Of 8 crystals of space group I-42m, one is sought whose effective hole mass comes to 1.6 mₑ, within 0.1 mₑ. Each candidate is calculated in turn with PBEsol in Quantum ESPRESSO 7.5. The following table lists the minimum direct gap for every candidate, taken from earlier calculations.

| candidate | minimum direct gap (eV) |
|---|---|
| NaScZr2O6 | 3.267 |
| Al3GaSb4 | 0.958 |
| KScHf2O6 | 3.294 |
| B4AsP3 | 1.252 |
| Ga3AlN4 | 2.281 |
| ScTi2AgO6 | 1.762 |
| Al3InP4 | 1.601 |
| Zr3TiO8 | 3.517 |

For crystals of space group I-42m, earlier results link a larger minimum direct gap to a larger effective hole mass in most cases. The choice of the next candidate follows this trend.

For the first candidate, KScHf2O6, the effective hole mass comes out as 1.2 mₑ. Since the value lies below the target, Zr3TiO8 is chosen next for its larger minimum direct gap of 3.517 eV. It yields 1.6 mₑ. Its result meets the target of 1.6 mₑ within the tolerance, and the search among the crystals ends.